Screening crystals of space group I4/mmm that contain silicon by elastic constant C13

Among 8 crystals of space group I4/mmm that contain silicon, we look for one with an elastic constant C13 of 73.35 GPa, to within 2.00 GPa. Each candidate is calculated in turn, with PET-OMAD-S in UPET.

From earlier calculations we already know the volume per atom of each candidate:

```
candidate,volume per atom (Å³)
BaMg2Si2,23.247
LaRh2Si2,17.129
LaCo2Si2,15.534
Si,21.145
LaOs2Si2,17.570
LaIr2Si2,17.250
VMo4Si10,13.127
ZrPd2Si2,15.472
```

Among crystals of space group I4/mmm that contain silicon, a larger volume per atom mostly goes with a lower elastic constant C13, according to earlier results. That helps us pick the next candidate.

1. The first candidate is BaMg2Si2, and its elastic constant C13 comes out as 24.67 GPa.
2. Below the target, so we choose LaOs2Si2, whose volume per atom of 17.570 Å³ is smaller, and obtain 94.00 GPa.
3. Since the result is above the target, we pick Si, with a larger volume per atom of 21.145 Å³. Result: 52.72 GPa.

Let's close this search. Our rule and the runs so far tell us the right crystal should sit between 17.570 Å³ and 21.145 Å³ in volume per atom. There is no remaining candidate in that interval. Of everything we computed, Si came closest, with 52.72 GPa.